Locating the pressure at which Si3Ge2SnC2 (Pm) reaches a set density

Using CP2K with rev-vdW-DF2, we vary the pressure for Si3Ge2SnC2 (Pm) until its density comes to 5.57 g/cm³, within 0.04 g/cm³. The setting can take the values 0, 5, 10, 15 and 20 GPa, and runs at intermediate settings are not possible.

The search begins at 5 GPa, which gives 5.00 g/cm³. Setting 10 GPa is tried next and gives 5.21 g/cm³. The choice follows from the last result being too low, since pressure raises the density. Drawing a straight line through the last two points gives about 18.6 GPa. The nearest setting we can use, 20 GPa, yields 5.56 g/cm³. With this, the target is met and the search is complete.